### Adjustment of biaxial strain in the (001) plane to a target minimum direct gap in Sc2GaInO6 (Cm)

Calculations with PBEsol, carried out in VASP 6.6.1, are used to find the biaxial strain in the (001) plane at which Sc2GaInO6 (Cm) has a minimum direct gap of 3.56 eV, to within 0.02 eV. At settings other than -1.2, 0, +1.2 and +2.4 %, no runs could be done.

The search begins at 0 %, where the result is 3.46 eV.

Being too low, the result calls for a change of setting whose direction is not yet known. The run at +1.2 % gives 3.32 eV.

By a linear estimate based on the last two runs, the target lies at about -0.9 %. The next run is therefore at -1.2 %, with the result 3.57 eV.

With this value the tolerance is met, and the search is complete.